I want to know at which pressure the volume per atom of Ga2Se3 (P6_122) comes to 24.62 Å³, within 0.20 Å³. To find out, I run PBEsol calculations in the unnamed plane-wave code. The settings at which I am able to carry out runs are 0, 1.5, 3, 4.5 and 6 GPa.

I begin at 1.5 GPa, which gives 23.61 Å³.

My result is too low at this point. Since pressure lowers the volume per atom, the next setting should be 0 GPa. It gives 24.61 Å³.

That is close enough to the target of 24.62 Å³, and I stop after two runs.